## Biaxial strain in the (0001) plane and the minimum direct gap of Li2ZnCdP2 (R3m)

At which biaxial strain in the (0001) plane does the minimum direct gap of Li2ZnCdP2 (R3m) reach 1.006 eV, within 0.008 eV? PBE calculations in GPAW 26.7.0 answer this. Before these calculations, all structures had been relaxed with PBEsol. Calculations are available only at -2, -1, 0, +1 and +2 %.

The search begins at 0 % with a result of 1.051 eV. Too high so far. A second run at +1 % fixes the direction and gives 1.008 eV. The result meets the target of 1.006 eV within the tolerance. The search is complete.